# On the choice of pressure that gives Pb5Te4S (I4/mmm) a desired lattice parameter a

We ask what pressure brings the lattice parameter a of Pb5Te4S (I4/mmm) to 4.510 Å, allowing a deviation of 0.007 Å. The answer is sought through calculations with PET-MAD-S 1.6 in UPET. Only the settings 0, 1.5, 3 and 4.5 GPa are open to calculation, which means that the value in question has to be located within this fixed set.

A first calculation at 0 GPa yields 4.565 Å. It is known that pressure usually shortens the lattice parameters. With the current value too high, this fixes the side on which the search must continue, and the run with 3 GPa returned 4.465 Å. Taking the last two results as lying on a straight line gives an estimate of about 1.7 GPa for the target. The closest setting available is 1.5 GPa, where the calculation gives 4.511 Å. This meets the target 4.510 Å within the tolerance, which concludes the search after three runs.

All of these calculations are gathered in the table that follows, in the order in which they were performed.

| pressure (GPa) | a (Å) |
|---|---|
| 0 | 4.565 |
| 3 | 4.465 |
| 1.5 | 4.511 |